Tuning the density of KLiTa2O6 (R3) by biaxial strain in the (0001) plane

Aim: find the biaxial strain in the (0001) plane at which KLiTa2O6 (R3) has a density of 6.577 g/cm³ (tolerance 0.010 g/cm³). Method: SevenNet-l3i5, run in SevenNet. The available settings are -1.5, -0.75, 0 and +1.5 %. No runs are possible between or beyond them.

Starting at 0 % gives 6.498 g/cm³.

The result is too low, and stretching a crystal usually lowers its density. Moved to -0.75 % accordingly, which gives 6.581 g/cm³.

Inside the tolerance, so search finished. Total: two runs.